The task is to find the thickness of a film with (110) faces at which the mean nearest-neighbour distance of TiFe2Si (Heusler) reaches 2.38 Å, within 0.01 Å. This is answered by calculations with PET-OMat-S in UPET. The settings for which runs can be made are limited to 4, 6, 8 and 9.9 Å. Values between or beyond these cannot be calculated.

A first run is made at 8 Å. It gives 2.42 Å. The result lies above the target, and one run alone does not indicate the direction of change. A second run at 6 Å gives 2.41 Å.

The result moved toward the target without reaching it, so 4 Å, further on, is tried next. The result is 2.38 Å. This result is acceptable within the tolerance, which ends the search.